# Locating the biaxial strain in the (110) plane at which GaAlP2 (P-4m2) reaches a set density

The question for GaAlP2 (P-4m2) is which biaxial strain in the (110) plane gives a density of 3.18 g/cm³ within 0.01 g/cm³. Runs with PBEsol in Quantum ESPRESSO settle it. The available runs cover 0, +1.2, +2.4 and +3.6 % and no other settings.

At 0 %, the first result is 3.25 g/cm³. The value so far is too high. Since stretching a crystal usually lowers its density, the next run moves to +2.4 %. It gives 3.18 g/cm³. The result is close enough to 3.18 g/cm³, and no further runs are needed.